Identifying a crystal with the required ionisation energy from among films that contain phosphorus

Which of 8 films that contain phosphorus has an ionisation energy of 5.81 eV, within 0.05 eV? Candidates are calculated one by one, using PBE in CP2K. Values of mean nearest-neighbour distance from earlier calculations are available for all candidates and are given here.

| candidate | crystal structure | film | mean nearest-neighbour distance (Å) |
|---|---|---|---|
| Al2PN(11-20) | P3m1 | 6.9 Å | 1.970 |
| Cd4AsPCl2(11-20) | – | 9 Å, As at the surface | 2.550 |
| InBP2(11-20) | R3m | 5.4 Å | 2.090 |
| AlGa2AsPN(010) | – | 7 Å, As at the surface | 2.062 |
| Ba3Zn6As4P2(101) | – | 12 Å, P at the surface | 2.644 |
| Cd4SbPCl2(11-20) | – | 9 Å, Sb at the surface | 2.582 |
| Al3AsP2(100) | – | 8 Å, As at the surface | 2.364 |
| BP(110) | zinc blende | 6.4 Å | 1.918 |

Earlier results for films that contain phosphorus show that those with a larger mean nearest-neighbour distance mostly have a lower ionisation energy. This guides the choice of candidates.

The first calculation, for AlGa2AsPN(010), yields 5.43 eV. Next comes BP(110), chosen for its smaller mean nearest-neighbour distance of 1.918 Å because the last result was too low, and it yields 5.79 eV. The result lies within tolerance of the target of 5.81 eV, so the search closes with this crystal.